Calculations with PBE in VASP are used to find the strain along [001] under uniaxial stress that brings the Fermi velocity of LaC2 (I4/mmm) to 7.171 ×10⁵ m/s within 0.010 ×10⁵ m/s. Calculations are available only at the following settings: -0.8, 0, +0.8 and +1.6 %.

The starting point is 0 %. The result there is 7.088 ×10⁵ m/s. The value is too low, and one run alone does not indicate the direction of change. A second run at -0.8 % gives 7.174 ×10⁵ m/s. The result is close enough to the target, and the search stops after two runs.